At which share of Zn replaced by Mg does the lattice parameter a of Zn3Be2O5 (Imm2) reach 3.01 Å, within 0.01 Å? I answered this with PBEsol calculations in VASP. The only settings available for runs are 0, 33.3, 66.7 and 100 %.

The first run, at 0 %, gives 2.96 Å.

The next run uses 66.7 % and gives 3.01 Å. I chose it because the first run, made at the extreme setting, gave a result that was too low, so only settings on one side were left.

This lies within the tolerance, which ends the search after two runs.